# HfTaSi2 (R-3m): adjusting strain along [11-20] under uniaxial stress to reach a set transverse strain

The transverse strain of HfTaSi2 (R-3m) should come to -0.40 %, within 0.09 %. The strain along [11-20] under uniaxial stress that achieves this is sought with PET-OMat-S in UPET 0.3.1. The available settings are -2, -1, +1 and +2 %, and nothing in between can be run.

Run one: -1 %, giving 0.48 %.

The value so far is too high. Since a crystal that is stretched in one direction usually shrinks across it, the next setting is +1 %. It gives -0.41 %. That is within the tolerance of the target, so the search ends.